Here the goal is a band gap of 3.18 eV, to within 0.10 eV, and the candidates are 14 crystals of space group I-4. Using HSEsol in VASP 6.6.1, we calculate them one at a time. The atomic positions and cell shapes come from an earlier relaxation with PBEsol.

Each candidate's mean atomic mass is known in advance, as the table shows:

\begin{tabular}{lr}
\hline
candidate & mean atomic mass (u) \\
\hline
ZnGa2Se4 & 74.4 \\
ZnGa2Te4 & 102.2 \\
GaInCu2Te4 & 102.8 \\
Al2CdS4 & 42.1 \\
LiSiBO4 & 15.7 \\
Tl2CdTe4 & 147.4 \\
ZnCu2GeSe4 & 72.6 \\
Cd4SiSnO8 & 51.7 \\
ZrTiGe2O8 & 34.4 \\
ZnIn2Te4 & 115.1 \\
LiZnPTe4 & 87.7 \\
AlPS4 & 31.0 \\
VBO4 & 21.0 \\
GaInCu2Se4 & 78.4 \\
\hline
\end{tabular}

Previous results give us a rule of thumb for crystals of space group I-4. When their mean atomic mass is higher, their band gap is mostly smaller, and this guides the choice.

Our first calculation, for GaInCu2Te4, gives 1.05 eV. The value lies below the target. A crystal with a lower mean atomic mass should help, so ZnCu2GeSe4 (72.6 u) is next, giving 0.95 eV. So ZnCu2GeSe4 went the wrong way. The rule of thumb does not always hold, and the mean atomic mass is only part of the picture. Since the value falls short, we look for a lower mean atomic mass and choose AlPS4, with 31.0 u. Its result is 3.22 eV. That settles it: this crystal is the one we were after.